This page records a search for the biaxial strain in the (001) plane that brings the volume per atom of SnO2 (rutile) to 12.04 Å³ (tolerance 0.02 Å³), using MACE-MPA-0+D3(BJ) as implemented in MACE. Results can be obtained at -3, -2, -1 and 0 %, but not at intermediate or further settings.

A first calculation at 0 % gives a value of 12.33 Å³. So far the value is too high. It is known that stretching a crystal usually gives it more volume. The search therefore continues with −1 %, and the result is 12.18 Å³. The last two runs, joined by a straight line, point to approximately −1.9 %. At −2 %, the closest available setting, the value is 12.03 Å³. The result is within the tolerance, so no further runs are needed. The search required three runs in total.